### A target formation energy among crystals that contain yttrium

Which of 11 crystals that contain yttrium has a formation energy of -1.317 eV/atom, within 0.050 eV/atom? We calculate the formation energy for one candidate at a time with PBEsol in Quantum ESPRESSO 7.5. The table gives the known mean atomic mass of each candidate.

```
candidate         mean atomic mass (u)
YSc2GaN4 (Pmmm)                   38.1
YScAlInN4 (Cm)                    41.5
YRu3Si2 (P6/mmm)                  74.7
YBi (CsCl type)                  148.9
YN (rock salt)                    51.5
YSc4AlIn2N8 (Pm)                  39.8
Y2ScN3 (Immm)                     44.1
Y3AlGa2N6 (Cm)                    43.1
YSc2GaN4 (Cm)                     38.1
YAlInN3 (P2_1)                    45.5
Y2Ge2O7 (C2/m)                    39.6
```

A guide for crystals that contain yttrium: when the mean atomic mass is higher, the formation energy is mostly higher. Earlier results show this.

The first calculation, for YSc2GaN4 (Pmmm), gives a formation energy of -1.482 eV/atom.

Since the value is too low, the next candidate has a higher mean atomic mass. That is YAlInN3, with 45.5 u. Its result is -1.037 eV/atom.

Assuming a straight line through the last two results, the target lies at a mean atomic mass of about 40.8 u. We pick YScAlInN4, whose mean atomic mass of 41.5 u is closest, and get -1.170 eV/atom.

The result exceeds the target, so a lower mean atomic mass is needed. Y2Ge2O7 has 39.6 u and gives -2.689 eV/atom.

The result falls short of the target, so a higher mean atomic mass is needed. YSc4AlIn2N8 has 39.8 u and gives -1.329 eV/atom.

This crystal fits. No further candidate is needed.